# GaTe (single layer): the biaxial strain in its plane for a given minimum direct gap

The task is to find the biaxial strain in its plane at which GaTe (single layer) has a minimum direct gap of 1.289 eV, within 0.040 eV. The calculations use LDA in CP2K. The structures were relaxed with r2SCAN before these calculations. Runs are possible only at -2, -1, 0, +1 and +2 %.

The first run is at 0 % and gives 1.711 eV. The result is too high, and one run cannot show the direction. So the next run is at -2 %, which gives 2.048 eV. A straight line through the last two runs reaches the target near +2.5 %. The nearest available setting is +2 %, which gives 1.316 eV. This matches the target of 1.289 eV within the tolerance. The search stops here.